The question is at which strain along [100] under uniaxial stress the volume per atom of K2PtCl4 (P4/mmm) equals 31.446 Å³, to within 0.030 Å³. It is answered by MACE-MPA-0 calculations carried out in MACE. Runs are available only at the following settings: -1, 0, +1 and +2 %.

Run 1, at 0 %: 30.999 Å³.

The current result is too low. It is known that stretching a crystal usually gives it more volume. Accordingly, +2 % is chosen next. Result: 31.445 Å³.

This is within the tolerance, and the search ends.